**The thickness of a film with (100) faces at which RhO2 (rutile) reaches a target density of states near the Fermi level**

Which thickness of a film with (100) faces yields a density of states near the Fermi level of 0.836 states/eV per atom (within 0.010 states/eV per atom) for RhO2 (rutile)? We answer with LDA calculations in GPAW 26.7.0. Before these calculations, PBEsol relaxes the crystal structures. Runs are possible at 4.5, 6.7, 8.9 and 11.2 Å, and at no other setting.

At 6.7 Å, the first calculation yields 0.912 states/eV per atom.

The value is too high. A single run cannot show the direction, so a second run at 8.9 Å follows and gives 0.859 states/eV per atom.

Still short of the target, we step further to 11.2 Å, which returns 0.833 states/eV per atom.

That is close enough to the target 0.836 states/eV per atom, and the search ends. It takes three runs in total.